Which biaxial strain in the (100) plane gives Mn3Ga2Co3N2 (Pmmm) a maximum atomic spin moment of 1.131 μB, within 0.009 μB? Each run is a PBEsol calculation in VASP. The available settings are -3, -2, -1 and 0 %, and no runs can be made at other values.

Starting at 0 %, the result is 1.190 μB. First run at an extreme setting: the value is too high. All remaining settings lie on one side of it. Next is -2 %, with a result of 1.069 μB. The last two points put the target near -1.0 % on a straight line. Run at -1 %, the nearest available, gives 1.131 μB. That is near enough to 1.131 μB, so the search ends after three runs.